For MgZn5O6 (Cm), the aim is a lattice parameter c of 8.180 Å, within 0.040 Å. The share of Zn replaced by Cd is varied, and each setting is calculated with PBE+D3 in CP2K. Calculations are available only at 0, 40, 60 and 100 %.

The first setting tried is 100 %. It gives 8.491 Å. The opening run, at an outermost setting, returned a value above the target. All remaining candidates lie on one side of it. The search continues with 40 %, which gives 7.999 Å. Fitting a straight line through the last two runs suggests about 62 %. At 60 %, the nearest available setting, the value is 8.155 Å. This result is within the tolerance. No further run is needed.